Which of 9 crystals that contain indium reaches an elastic constant C11 of 100 GPa within 10 GPa? We answer this by calculating each candidate in turn with PBE in ABINIT 10.8.3. From earlier calculations, the formation energy of each candidate is known:

\begin{tabular}{lrr}
\hline
candidate & structure & formation energy (eV/atom) \\
\hline
ScInN2 & R-3m & -0.77 \\
InN & zinc blende & 0.11 \\
ScAl2InN4 & P3m1 & -0.98 \\
InAs & zinc blende & -0.24 \\
AlInAu & half-Heusler & -0.25 \\
AlInHg & half-Heusler & 0.16 \\
YScInN3 & P3m1 & -1.07 \\
InP & zinc blende & -0.24 \\
AlGaInP3 & P3m1 & -0.40 \\
\hline
\end{tabular}

Among crystals that contain indium, a higher formation energy mostly goes with a lower elastic constant C11, according to earlier results. The search uses this to pick the next candidate.

The first candidate is AlGaInP3, and its elastic constant C11 comes out as 134 GPa. The result exceeds the target. We therefore pick AlInAu, whose formation energy is higher at -0.25 eV/atom, and obtain 103 GPa. With this result the search finds its crystal and stops after two runs.